Search for the pressure that sets the mean nearest-neighbour distance of Mo3Sb2 (R-3m)

At what pressure does the mean nearest-neighbour distance of Mo3Sb2 (R-3m) reach 2.7352 Å, within 0.0020 Å? Calculations with PBE in VASP are used to answer this. Calculations are available only at 0, 3, 6 and 9 GPa.

The first run, at 3 GPa, gives 2.7481 Å. Given that pressure usually brings the atoms closer together and that the present value is too high, the next run uses 9 GPa. Its result is 2.7213 Å. A straight line through the two latest runs meets the target at roughly 5.9 GPa. The next run is therefore at 6 GPa, the nearest available setting, giving 2.7343 Å. The target value 2.7352 Å is reached within the tolerance, which ends the search.